The longitudinal speed of sound of CdHg3Te4 (P-43m) as a function of share of Hg replaced by Zn

We seek the share of Hg replaced by Zn for which the calculated longitudinal speed of sound of CdHg3Te4 (P-43m) equals 3.2 km/s within 0.1 km/s. All runs use Stillinger-Weber in LAMMPS. Calculations are available only at the following settings: 0, 33.3, 66.7 and 100 %.

At 100 %, the starting point, the result is 3.8 km/s.
An extreme setting was used first, and the value it produced is above the target. Because no setting lies further out, the search proceeds inward to 66.7 %, which gives 3.4 km/s.
The value moved toward the target without reaching it, so we continue to 33.3 %. The result is 3.1 km/s.
This meets the target of 3.2 km/s within the tolerance. The search is complete.